Searching crystals of two elements for a chosen volume per atom

We're looking among 11 crystals of two elements for one with a volume per atom of 17.8 Å³, give or take 1.0 Å³. Each candidate is calculated with PBE in the unnamed code, one after the other.

What we already know for every candidate is the mean atomic mass, listed here.

| candidate | structure | mean atomic mass (u) |
|---|---|---|
| Mg5Te3 | R3m | 63.04 |
| KI | NiAs type | 83.00 |
| B5As2 | Amm2 | 29.13 |
| Si2N | Immm | 23.39 |
| B2N | I4/mmm | 11.88 |
| Ge4P | I4/mmm | 64.30 |
| NaZr2 | R-3m | 68.48 |
| Hf4C3 | P6/mmm | 107.14 |
| Cs2Cu | cubic Laves | 109.79 |
| Mg3Se | P4/mmm | 37.97 |
| Zn5O | P4/mmm | 57.15 |

We can lean on what is known for crystals of two elements. There, those with a higher mean atomic mass have mostly shown a larger volume per atom, and this guides the choice.

First we calculate B2N. The result is 8.2 Å³. Too low. We go to a higher mean atomic mass and take Si2N, whose mean atomic mass is 23.39 u. That gives 18.7 Å³. That is within the tolerance, so this crystal is the one we were looking for, found after two runs.